### Value of strain along [110] under uniaxial stress giving a required transverse strain for CoNiCu (I4mm)

For CoNiCu (I4mm), the strain along [110] under uniaxial stress is varied until the transverse strain is 0.415 % within 0.040 %. All runs use PET-OMat-S in UPET. The settings open to calculation are -1, -0.5, +0.5 and +1 %, and no others.

At +1 % the result is -0.368 %. The value so far is too low. Since a crystal that is stretched in one direction usually shrinks across it, the next run uses +0.5 %, which gives -0.181 %. The last two runs, joined by a straight line, put the target at about -1.09 %. The run at -1 %, nearest available, gives 0.409 %. The result is within the tolerance, and the search stops.